We want to find the strain along [0001] under uniaxial stress at which the transverse strain of V2O3 (R-3c) reaches 1.0 %, within 0.1 %. We answer this with calculations using PBEsol in the unnamed code. Only the following settings are possible for the runs: -2.4, -1.2, +1.2 and +2.4 %.

We begin with a run at +2.4 %. It gives -0.9 %. The result was too low, so the setting had to change. From physics, a crystal that is stretched in one direction usually shrinks across it. This points to -1.2 %, which gave 0.5 %.

The last two runs give a linear estimate of about -2.5 %. The nearest available setting is -2.4 %. It gives 1.0 %. So the target of 1.0 % is met within the tolerance. It took three runs.